Search over biaxial strain in the (11-20) plane for a given band gap of ZnTe (P6_422)

Aim: find the biaxial strain in the (11-20) plane at which the band gap of ZnTe (P6_422) reaches 0.471 eV, within 0.007 eV. Calculations with WC in SIESTA answer this. Runs are possible only at -3.6, -2.4, -1.2 and 0 %.

First run at 0 %. Result: 0.601 eV. The value from the first run is too high. That run used an extreme setting, so only one direction is left. We take -2.4 % next. The result is 0.537 eV. The step helped, but more is needed. At -3.6 %, the run gives 0.469 eV. The target 0.471 eV is met within the tolerance. The search ends here. Interpolation between the runs puts exactly 0.471 eV at about -3.56 %.